Finding the shear strain between [0001] and [1-100] that gives SiC (P3m1) a desired mean nearest-neighbour distance

Calculations with LDA in CP2K are used to determine the shear strain between [0001] and [1-100] at which SiC (P3m1) reaches a mean nearest-neighbour distance of 1.8654 Å, allowing a deviation of 0.0005 Å. Calculations are available only at 0, +1.12, +2.25 and +3.38 %, so the answer can be given only in terms of these settings.

At 0 %, the initial run produces 1.8691 Å. The opening run used a setting at the limit of the range, and its value turned out to be too high. This left only one side of the range open, so the search moved on to +2.25 %, where the value was 1.8623 Å. A linear estimate from the two latest runs gives about +1.2 % for the target, and the nearest available setting, +1.12 %, produces 1.8656 Å. This lies within the tolerance of the target, and the search therefore ends here.